## A crystal with a wanted longitudinal speed of sound among crystals that contain aluminium

The task is to find, among 10 crystals that contain aluminium, a crystal whose longitudinal speed of sound is 3.5 km/s within 0.1 km/s. Each candidate is computed in turn with PET-OMat-S in UPET.

Earlier calculations give the following values of mean nearest-neighbour distance for the candidates.

| candidate | mean nearest-neighbour distance (Å) |
|---|---|
| Al2Ga2Sb2AsP (Pm) | 2.496 |
| InAlSb2 (P-4m2) | 2.753 |
| ScAlIn2N4 (R3m) | 2.232 |
| AlGaIn4Sb6 (Pm) | 2.773 |
| AlBO3 (R-3c) | 1.500 |
| Al5Cu3Ag2 (C2/m) | 2.514 |
| TiAlWC (P-3m1) | 2.286 |
| Al3Ga2As3N2 (Cm) | 2.093 |
| Li4Al2Ga4GeSn (Cm) | 2.658 |
| Ti3Al2W3C4 (P3m1) | 2.234 |

Here we rely on earlier results for crystals that contain aluminium, in which a larger mean nearest-neighbour distance mostly goes together with a lower longitudinal speed of sound.

Starting with InAlSb2, the calculation gives a longitudinal speed of sound of 3.9 km/s. To bring the result down, the search picks a crystal with a larger mean nearest-neighbour distance: AlGaIn4Sb6 (2.773 Å). It gives 3.5 km/s. Since this crystal meets the target, the search is complete after two runs.